**Finding the share of Y replaced by Hf that gives YB2 (P6/mmm) a target density of states near the Fermi level**

We want to find the share of Y replaced by Hf at which YB2 (P6/mmm) has a density of states near the Fermi level of 0.34 states/eV per atom, to within 0.01 states/eV per atom, using PBEsol in PySCF 2.15.1. The settings open to us are 0, 33.3, 66.7 and 100 %, and no runs are possible in between.

At 33.3 %, the first calculation yields 0.26 states/eV per atom. The value is too low, and one run cannot show which direction helps, so we add a run at 66.7 %, giving 0.17 states/eV per atom. Drawing a straight line through the last two results puts the target near 4 %, so we run at 0 %, the closest setting available, and get 0.34 states/eV per atom. That is close enough to the target of 0.34 states/eV per atom, and no further runs are needed.